**Finding the biaxial strain in the (100) plane that gives HfO2 (Pnma) a chosen band gap**

At which biaxial strain in the (100) plane does the band gap of HfO2 (Pnma) reach 3.268 eV, within 0.020 eV? Calculations with PBE in VASP answer this. The choice is limited to -2.25, -1.5, -0.75 and 0 %, since runs are possible only there.

The first result, at 0 %, is 3.406 eV.

At the first setting, which lies at one end of those available, the value is too high. It follows that the next candidate is -1.5 %. This run gives 3.204 eV.

A straight line through the last two runs reaches the target at about -1.02 %. The nearest available setting, -0.75 %, gives 3.304 eV.

The neighbouring settings -1.5 % and -0.75 % bracket the target of 3.268 eV, but neither result lies within the tolerance. The closest is -0.75 %, with 3.304 eV. A straight line between the two results reaches the target at about -1.02 %.

The following table gives every run in the sequence in which it was carried out.

```
strain (%)  band gap (eV)
0                   3.406
-1.5                3.204
-0.75               3.304
```